# Searching crystals that contain lead for a target minimum direct gap

The task is to identify which of 12 crystals that contain lead reaches a minimum direct gap of 2.3 eV within 0.2 eV. Calculations with GLLB-SC in GPAW treat one candidate at a time. The structures were taken from an earlier relaxation with PBEsol.

The mean atomic mass of each candidate is already known and is listed below.

| candidate | mean atomic mass (u) |
|---|---|
| CdGePbSe4 (I-4) | 101.2 |
| WMoPb2O8 (I-4) | 68.5 |
| TlPbI2Br (Pmmm) | 149.1 |
| PbCl2 (Pnma) | 92.7 |
| Zn2Pb2SeS3 (P3m1) | 90.0 |
| Cd6HgPbSe8 (Pm) | 107.1 |
| CdPbS2O6 (Pm) | 48.0 |
| CsPbBr3 (Pnma) | 116.0 |
| WGePbO6 (P2) | 62.2 |
| SnPb2TeSe2 (Imm2) | 136.4 |
| ZrSnPb2O6 (Pmm2) | 72.0 |
| SnPbO3 (cubic perovskite) | 74.8 |

Among crystals that contain lead, a higher mean atomic mass mostly goes with a smaller value of minimum direct gap, according to earlier results. The search makes use of this.

Starting with PbCl2, the minimum direct gap is found to be 6.4 eV. This result is too high, so the next candidate has a higher mean atomic mass: TlPbI2Br, with 149.1 u. It gives 2.4 eV. The result for TlPbI2Br, 2.4 eV, lies within the tolerance, which ends the search after two runs.